Calculations with r2SCAN in the unnamed plane-wave code are used to identify which of 9 crystals of space group I4_1md that contain sulfur reaches a band gap of 1.201 eV, within 0.100 eV, by taking the candidates one at a time. Each candidate's volume per atom is available from earlier calculations, and the table that follows sets these values side by side.

```
candidate  volume per atom (Å³)
LuAgSeS                   22.32
LuAuSeS                   22.57
In2TeS2                   32.22
In2S3                     30.81
LuCuSeS                   20.40
VGeS4                     19.00
Ga2TeS2                   26.06
Ga2S3                     24.45
NaLuSeS                   22.54
```

Since earlier results for crystals of space group I4_1md that contain sulfur show that a larger volume per atom mostly goes with a larger band gap, the volume per atom of each candidate serves as a guide in choosing which one to try. The search begins with In2TeS2, which yields 1.989 eV. That result is too high, so a crystal with a smaller volume per atom comes next: Ga2TeS2, whose volume per atom is 26.06 Å³. It gives 2.485 eV. With Ga2TeS2, the value moved away from the target rather than toward it. This shows that the volume per atom is not the only factor, and the search goes on. Since the value lies above the target, we turn to a crystal with a smaller volume per atom, namely LuCuSeS with 20.40 Å³, and obtain 1.259 eV. After three runs, LuCuSeS gives 1.259 eV and so satisfies the target of 1.201 eV.